## Finding a crystal with a set band gap among crystals that contain indium

This brief looks among 16 crystals that contain indium for one with a band gap of 4.151 eV, with a tolerance of 0.100 eV. Runs use PBE0@PBE in GPAW, one candidate at a time. Structures had been relaxed with PBE prior to these runs. Known values of the mean atomic mass for the candidates:

```
candidate           mean atomic mass (u)
YInSeO (Pmm2)                         75
Cs2NaInCl6 (Fm-3m)                    62
KInS2 (R-3m)                          55
GaInAsP (Pmm2)                        73
Ga3InO6 (R3)                          42
Al5InAs3P3 (Cm)                       47
In2S3 (R-3c)                          65
ZnAlInO4 (R3m)                        39
Ga3In3AsP5 (P3m1)                     65
Al5GaInAs7 (Cm)                       60
In4AsP3 (Amm2)                        78
Al2GaInSb4 (P-4m2)                    91
LaIn2N3 (P-3m1)                       68
InAlN2 (Pmc2_1)                       42
AlGa3In4N8 (Pm)                       50
InGaZnO4 (R3m)                        45
```

For crystals that contain indium, earlier results show mean atomic mass and band gap mostly moving in opposite directions: a higher mean atomic mass usually means a smaller band gap. I pick candidates accordingly. The search begins with ZnAlInO4, with a band gap of 4.322 eV. Above the target, so the next candidate should have a higher mean atomic mass. Ga3InO6, at 42 u, gives 4.165 eV. This crystal meets the target, which ends the search after two runs.